Finding a crystal with a chosen bulk modulus among crystals with the cubic perovskite structure

This entry searches 16 crystals with the cubic perovskite structure for a bulk modulus of 148.7 GPa. A deviation of 5.0 GPa is accepted. Each candidate is calculated in turn with MACE-MPA-0 in MACE. The following table shows the mean nearest-neighbour distance for each candidate. The values come from earlier calculations.

\begin{tabular}{lr}
\hline
candidate & mean nearest-neighbour distance (Å) \\
\hline
BaSnO3 & 2.2654 \\
AlInO3 & 2.0219 \\
BaRuO3 & 2.2001 \\
TiBiO3 & 2.1463 \\
CdPbO3 & 2.2711 \\
PbZrO3 & 2.2778 \\
CaTaO3 & 2.1767 \\
CsMnF3 & 2.3867 \\
BaTaO3 & 2.2383 \\
MgSnO3 & 2.1776 \\
LiNbO3 & 2.1626 \\
SrTiO3 & 2.1350 \\
CsPbCl3 & 3.1141 \\
KTaO3 & 2.1822 \\
RbNbO3 & 2.2208 \\
MgPbO3 & 2.2604 \\
\hline
\end{tabular}

This search draws on earlier results for crystals with the cubic perovskite structure. In those, the bulk modulus was mostly lower when the mean nearest-neighbour distance was larger. The next candidate is chosen accordingly.

Candidate one is CdPbO3. The calculated value is 96.8 GPa. The result falls short. Next comes AlInO3, with a smaller mean nearest-neighbour distance of 2.0219 Å. The calculation gives 146.1 GPa. This result meets the target of 148.7 GPa. The search ends with this crystal.